Setting the mean nearest-neighbour distance of GeTe (R3m) by adjusting the share of Ge replaced by Sn

Using PBEsol in VASP, we look for the share of Ge replaced by Sn that brings the mean nearest-neighbour distance of GeTe (R3m) to 2.8704 Å, within 0.0080 Å. We can run calculations at 0, 25, 50, 75 and 100 % and at no other settings.

Starting at 50 %, the result is 2.8868 Å. This is above the target. With only one point, the direction is not yet clear, so we try 75 % next, which gives 2.9583 Å. The last step went the wrong way, so the next run is at 0 %, on the other side. It gives 2.8389 Å. A straight line through the last two runs reaches the target at about 20 %. The nearest available setting is 25 %, which gives 2.8676 Å. This meets the target of 2.8704 Å within the tolerance, so no further runs are needed.